This memo records a search among 15 crystals of two elements for a Drude plasma energy of 8.1 eV within 0.2 eV, calculating one candidate at a time with PBE in SIESTA. Structures: relaxed in advance with PBEsol, not with the method used for these values. For each candidate, Fermi velocity is already available from earlier calculations:

```
candidate         mean Fermi velocity (×10⁵ m/s)
CaSi2 (R-3m)                               4.144
MoC (WC type)                              5.760
AlCu (P3m1)                                7.759
LuHg (CsCl type)                           5.075
TaMo (CsCl type)                           8.147
HfN (rock salt)                           11.132
IrRu (R-3m)                                7.061
WMo (CsCl type)                            6.483
LuAg (CsCl type)                           6.240
LuAu (CsCl type)                           7.187
LiZn (Fd-3m)                              10.301
SrHg (CsCl type)                           6.458
NaHg2 (P6/mmm)                             9.794
ScS (rock salt)                            7.612
CuRh (P3m1)                                3.412
```

The choice of candidate follows a trend seen in earlier results for crystals of two elements. There, a higher Fermi velocity mostly comes with a higher Drude plasma energy. Candidate 1: ScS. Result: 6.8 eV. Since the value falls short of the target, NaHg2 is chosen next for its higher Fermi velocity of 9.794 ×10⁵ m/s. Result: 6.9 eV. To raise the value, a crystal with a higher Fermi velocity is taken: HfN, at 11.132 ×10⁵ m/s. Its result is 9.4 eV. By a linear estimate from the last two results, the target lies at a Fermi velocity near 10.436 ×10⁵ m/s. LiZn, at 10.301 ×10⁵ m/s, is the closest remaining candidate and gives 8.0 eV. The target of 8.1 eV is met by this crystal, and the search stops here.